## Screening films with (100) faces for a target ionisation energy

Among 15 films with (100) faces, the aim is an ionisation energy of 5.20 eV (tolerance 0.06 eV). Candidates are calculated one by one using LDA in CP2K. The crystal structures were relaxed beforehand with r2SCAN. The candidates and their band gap, as obtained in earlier calculations, are:

\begin{tabular}{lrrr}
\hline
candidate & crystal structure & film & band gap (eV) \\
\hline
In5Sb3P2(100) & Imm2 & 4.4 Å & 1.31 \\
In3As2P(100) & Imm2 & 4.3 Å & 1.61 \\
ZnCdHgTe3(100) & Imm2 & 4.5 Å & 1.77 \\
CsCrCl3(100) & C2/m & 12.4 Å & 0.18 \\
YSc4N5(100) & I4/m & 10.8 Å & 0.25 \\
In3SbAsP(100) & Imm2 & 8.7 Å & 0.54 \\
Cu2SnTe3(100) & Imm2 & 4.3 Å & 0.32 \\
In5Sb2As3(100) & I-4m2 & 8.9 Å & 0.55 \\
CdHg4Te5(100) & I-4m2 & 9.2 Å & 0.79 \\
Ga3In2SbAs4(100) & I-4m2 & 8.4 Å & 0.48 \\
AlGa4Sb5(100) & Imm2 & 4.4 Å & 1.02 \\
SiSn(100) & Imm2 & 4.2 Å, H-capped & 1.84 \\
Ga2In3P5(100) & C2 & 9.0 Å & 1.05 \\
AlInP2(100) & P-4m2 & 14.0 Å & 0.91 \\
SiGe2(100) & Imma & 5.9 Å, H-capped & 1.56 \\
\hline
\end{tabular}

Guided by earlier results for films with (100) faces, in which the ionisation energy is mostly higher where the band gap is larger, the search proceeds accordingly.

The first candidate is AlGa4Sb5(100), with an ionisation energy of 5.04 eV. Too low: the next candidate needs a larger band gap. In5Sb3P2(100), at 1.31 eV, yields 5.20 eV. This is the crystal sought, and the search ends after two runs.